This search varies the biaxial strain in the (0001) plane for CdS (wurtzite). The target is a band gap of 2.636 eV, give or take 0.008 eV. The calculations use TASK in GPAW 26.7.0. Before these calculations, the structures had been relaxed with r2SCAN. Calculations can be done for 0, +1.5, +3 and +4.5 % and for no other setting.

We start at 0 %. The result is 2.668 eV. The first run sat at the edge of the available settings. Its value came out too high. All remaining candidates lie on one side, and +3 % is next. It yields 2.566 eV. Drawing a straight line through the last two results gives about +0.9 %. The nearest setting we can use is +1.5 %. There the value is 2.635 eV. This falls within the tolerance of the target value, 2.636 eV. The search ends after three runs.